## Worked problem: a target mean nearest-neighbour distance among crystals that contain zinc

Sought is a crystal among 11 crystals that contain zinc whose mean nearest-neighbour distance lies within 0.030 Å of 2.590 Å. Calculations use PET-OMAD-S in UPET, one candidate after another. The mean atomic mass of each candidate is already known:

| candidate | structure | mean atomic mass (u) |
|---|---|---|
| ZnGeSb2 | I-42d | 95.4 |
| Zn2Cd4Te3Se3 | P3m1 | 100.0 |
| ZnBe5 | P6/mmm | 18.4 |
| ZnAuPt4 | P-6 | 173.8 |
| MgZnAu6 | P4/mmm | 158.9 |
| Mg3ZnSi2O8 | R-3m | 23.0 |
| La3Zn2Ag | P-3m1 | 109.2 |
| ZnWSe4 | Pnc2 | 94.2 |
| MgZnS2 | I-42d | 38.5 |
| YZnAu | I4mm | 117.1 |
| Hf4ZnAlGa5Ag | P-1 | 105.2 |

Earlier results for crystals that contain zinc show that those with a higher mean atomic mass mostly have a larger mean nearest-neighbour distance. This guides the choice of the next candidate.

For ZnAuPt4, the first candidate, the calculation gives 2.729 Å.

Since the value is too high, the search moves to a lower mean atomic mass. The choice is MgZnAu6 (158.9 u), which gives 2.843 Å.

This is a step in the wrong direction: MgZnAu6 does not follow the rule of thumb, showing that mean atomic mass is not the only factor. The search continues. Since the value is too high, the search moves to a lower mean atomic mass. The choice is YZnAu (117.1 u), which gives 2.894 Å.

Against the rule of thumb, YZnAu moved the value away from the target. The mean atomic mass alone does not decide, and the search goes on. Since the value is too high, the search moves to a lower mean atomic mass. The choice is ZnWSe4 (94.2 u), which gives 2.483 Å.

A straight line through the last two results puts the target at a mean atomic mass of about 100.2 u. Of the crystals left, Zn2Cd4Te3Se3 comes nearest (100.0 u) and gives 2.608 Å.

Here the crystal meets the target of 2.590 Å, and no further candidates need checking.